Choosing the biaxial strain in the (001) plane that gives In3TlBi3Sb (Amm2) a wanted volume per atom

At which biaxial strain in the (001) plane does the volume per atom of In3TlBi3Sb (Amm2) come to 30.625 Å³, within 0.040 Å³? This is answered with calculations in the unnamed code, using PBE. Calculations are available only at -1.5, 0, +1.5 and +3 %.

At 0 %, the first run gives 30.930 Å³.

At this point the value is too high. The relevant fact is that stretching a crystal usually gives it more volume. This points to −1.5 % as the next setting. The run gives 30.627 Å³. This value, 30.627 Å³ at −1.5 %, lies within the tolerance. The search ends here after two runs.